Crystals with the rutile structure: screening by maximum zone-centre phonon frequency without LO shift

For 10 crystals with the rutile structure, the maximum zone-centre phonon frequency without LO shift is not yet known. The crystal that reaches 309.8 cm⁻¹, within 30.0 cm⁻¹, is located by calculating the candidates successively with AM05 in SIESTA 5.4.2. Earlier calculations provide the mean nearest-neighbour distance for every candidate. These values are given in the following table.

```
candidate  mean nearest-neighbour distance (Å)
SnO2                                      2.09
SiO2                                      1.77
CaBr2                                     2.89
TiO2                                      1.95
FeBr2                                     2.55
PbBr2                                     3.04
SrBr2                                     3.06
GeO2                                      1.90
SnBr2                                     2.98
FeCl2                                     2.41
```

The selection is guided by a trend found earlier for crystals with the rutile structure: those with a larger mean nearest-neighbour distance tend to have a lower maximum zone-centre phonon frequency without LO shift.

Starting with FeBr2, one obtains a maximum zone-centre phonon frequency without LO shift of 201.2 cm⁻¹. As the result falls short of the target, the next candidate should have a smaller mean nearest-neighbour distance. FeCl2, with 2.41 Å, gives 299.8 cm⁻¹. This value agrees with the target of 309.8 cm⁻¹ within the tolerance, so this crystal is the one sought.